At what share of Ga replaced by In does AlGaTe2 (single layer) reach a band gap of 1.81 eV, within 0.01 eV? I addressed this with a series of revPBE calculations in PySCF 2.15.1. The crystal structures were relaxed beforehand with PBE. Calculations can be carried out only at the following settings: 0, 33.3, 66.7 and 100 %.

The first run, at 66.7 %, gave 1.66 eV. With the result below the target and no direction yet known, I tried 0 % next, which gave 1.81 eV. The result agrees with the target within the tolerance, and the search was complete after two runs.